The question was at which strain along [010] under uniaxial stress the band gap of Li5PS4Cl2 (Amm2) reaches 3.10 eV, within 0.01 eV. We answered it with r2SCAN calculations in VASP. The possible settings were -1.5, -0.75, 0, +0.75 and +1.5 %, and runs were restricted to these.

The first run, at 0 %, gave 3.15 eV.

The value was above the target. Since the direction was not yet known, we tried +1.5 % next and got 3.21 eV.

Drawing a straight line through the last two results put the target near −1.25 %. The closest setting we could use was −1.5 %. It gave 3.10 eV.

It lay within the tolerance, and the search stopped there.

The table below lists every run in the order it was carried out.

```json
[
  {"strain (%)": 0, "band gap (eV)": 3.15},
  {"strain (%)": 1.5, "band gap (eV)": 3.21},
  {"strain (%)": -1.5, "band gap (eV)": 3.10}
]
```